**Finding the share of Se replaced by S that gives Sb2Se3 (Pnma) the wanted volume per atom**

The aim here is to find the share of Se replaced by S at which Sb2Se3 (Pnma) has a volume per atom of 24.69 Å³, within 0.10 Å³. The calculations use PBE+D3(BJ) in VASP 6.6.1. We only have calculations at 0, 16.7, 58.3, 91.7 and 100 %, so those are the settings to choose from.

At 16.7 %, the first result is 26.04 Å³. That is too high, and one run doesn't show which way to go, so a second run follows at 0 %. It gives 26.37 Å³. Going by a straight line through the last two runs, the target should be at about 85.0 %. Running at the nearest setting, 91.7 %, gives 23.66 Å³. Drawing a straight line through the last two results puts the target near 56.8 %. The nearest setting we can use is 58.3 %, with a result of 24.70 Å³. It is within the tolerance, so the search is done after four runs.

The table below lists every run from the text above, from first to last.

| share replaced (%) | volume per atom (Å³) |
|---|---|
| 16.7 | 26.04 |
| 0 | 26.37 |
| 91.7 | 23.66 |
| 58.3 | 24.70 |